**Search over biaxial strain in the (001) plane for the band gap of Ga5In3N8 (Pm)**

Goal: find the biaxial strain in the (001) plane at which the band gap of Ga5In3N8 (Pm) reaches 1.868 eV, within 0.006 eV. Calculations with HSE06@PBE in GPAW. Before this step, each structure was relaxed with PBEsol. Runs are possible only at 0, +0.5, +1 and +1.5 %.

The first calculation, at +1.5 %, returns 1.785 eV. Too low on the first run, which already used an extreme setting. The search can only continue on the opposite side. +0.5 % gives 1.871 eV.

1.871 eV at +0.5 % is within tolerance. Search closed after two runs. For exactly 1.868 eV, interpolation gives about +0.535 %.